This search targets an elastic constant C44 of 48.63 GPa, within 2.00 GPa, among 11 crystals of space group P6/mmm. Each candidate is calculated separately with PET-MAD-S 1.6 in UPET 0.3.1. Below, each candidate is given with its volume per atom from prior calculations.

\begin{tabular}{lr}
\hline
candidate & volume per atom (Å³) \\
\hline
Nb4Cu3 & 15.30 \\
MoB2 & 8.76 \\
WS3 & 27.09 \\
WS2O & 22.30 \\
Cu3W4 & 13.94 \\
CaZn3Cu2 & 16.00 \\
WO3 & 14.91 \\
LiGa2 & 16.72 \\
WSe3 & 31.19 \\
Li2La & 26.54 \\
Sc2Zr2Al3 & 20.10 \\
\hline
\end{tabular}

Prior data on crystals of space group P6/mmm link a larger volume per atom with a lower elastic constant C44 in most cases. This relation directs the search.

1. We start with WS2O, which gives 36.51 GPa.
2. This is too low, so a crystal with a smaller volume per atom follows: LiGa2, with 16.72 Å³. It gives 15.31 GPa.
3. Against expectation, the value for LiGa2 moved away from the target, showing that volume per atom is not all that counts. Since the value lies below the target, we choose MoB2, a crystal with a smaller volume per atom (8.76 Å³). It returns 144.28 GPa.
4. The last two results, joined by a straight line, point to a volume per atom of roughly 14.66 Å³. WO3, with 14.91 Å³, is nearest among those left and returns 61.41 GPa.
5. A straight line through the last two results puts the target at a volume per atom of about 15.86 Å³. Of the remaining candidates, CaZn3Cu2 comes nearest (16.00 Å³) and gives 47.27 GPa.

This is the crystal sought, and the search ends after five runs.